For Ba2ZrSnO6 (P4/mmm), we look for the strain along [001] under uniaxial stress that gives a minimum direct gap of 3.00 eV within 0.02 eV. Each run is a calculation with PBE in GPAW. All structures were first relaxed with PBEsol, and the calculations were then performed on them. Runs are available at -3, -2, -1 and 0 % and at no other settings.

The run at −2 % serves as a starting point and gives 2.88 eV.
This lies below the target. A second run at −3 % is needed to establish the direction, and it gives 3.00 eV.
This result lies within the tolerance of the target, and the search ends here.